### Biaxial strain in the (001) plane and the volume per atom of RuSi (CsCl type): locating a target value

We want the volume per atom of RuSi (CsCl type) to be 12.682 Å³, within 0.040 Å³. The question is which biaxial strain in the (001) plane gives this. Calculations with optB88-vdW in CP2K 2026.2 answer it. Only the following settings can be computed: -2, -1, 0, +1 and +2 %.

First, a run at 0 %. This gives 12.894 Å³. The value so far is too high. We know that stretching a crystal usually gives it more volume. So the next setting is -1 %, on the side this points to. It gives 12.703 Å³. That is within the tolerance, and no further run is needed.